The question is at which biaxial strain in the (001) plane the volume per atom of AlGa3O6 (Cm) comes to 10.58 Å³, within 0.02 Å³. It is settled by PBEsol calculations run in VASP 6.6.1. Calculations are available at -1.6, -0.8, 0, +0.8 and +1.6 % and at no other settings.

Starting at 0 %: 10.34 Å³. Stretching a crystal usually gives it more volume. With the current value too low, that points to +0.8 %, which gives 10.46 Å³. Following a straight line through the last two runs, about +1.60 % should hit the target. At +1.6 %, the nearest setting available, the result is 10.58 Å³. This is within the tolerance, so the search ends.